**Crystals of space group P6/mmm that contain carbon: a search on density**

This page tracks a search among 11 crystals of space group P6/mmm that contain carbon. The goal is a density of 9.9 g/cm³, give or take 0.1 g/cm³. Candidates are calculated one by one with PBE in the unnamed plane-wave code. We list the mean atomic mass of each candidate, which is already known.

```
candidate	mean atomic mass (u)
Si6C	25.8
ZrC	51.6
Al3C	23.2
Si2C3	18.4
Hf3C2	111.9
Ti5C	41.9
SiC4	15.2
Ba2C	95.6
NaC3	14.8
Zr2Si2C	50.1
ZrC4	27.9
```

Among crystals of space group P6/mmm that contain carbon, a higher mean atomic mass mostly goes with a higher density. This comes from earlier results. It helps us pick the next candidate. We start with Ba2C. The result is 4.9 g/cm³. Since the value is too low, we look for a higher mean atomic mass. Hf3C2 has 111.9 u. It gives 9.9 g/cm³. This crystal meets the target of 9.9 g/cm³ within the tolerance. We stop here, after two runs.